## Looking through crystals that contain nitrogen for a given band gap

I used SCAN in GPAW 26.7.0 to find which of 15 crystals that contain nitrogen reaches a band gap of 0.432 eV. The tolerance was 0.100 eV, and each run covered one candidate. The structures were not relaxed with the method used here. That step was done with r2SCAN.

The mean atomic mass is already known for each candidate. Here it is:

```
candidate          mean atomic mass (u)
Si3GeN4O2 (P1)                     24.5
Au3N (ReO3 type)                  151.2
Sc5AlN6 (P4/mmm)                   28.0
Ta2W4C3N3 (Cm)                     97.9
Zr3Hf2TaN6 (P3m1)                  74.6
YScAlN3 (Imm2)                     33.8
Sc3Al2InN6 (Cm)                    32.3
Cu3N (ReO3 type)                   51.2
Ga5P4N (Imm2)                      48.7
AlIn3N4 (Cm)                       53.4
InSiCN (P3m1)                      42.2
AlB2N3 (P3m1)                      15.1
TiN (rock salt)                    30.9
Y2In3N5 (Immm)                     59.2
YScIn2N4 (P4mm)                    52.4
```

The choice was guided by earlier results for crystals that contain nitrogen. In those, a higher mean atomic mass mostly came with a smaller band gap.

The first candidate is Si3GeN4O2. Its band gap comes out as 4.849 eV. That is too high. So the next candidate has a higher mean atomic mass: Au3N, at 151.2 u. It gives 0.381 eV. So this is the crystal that meets 0.432 eV.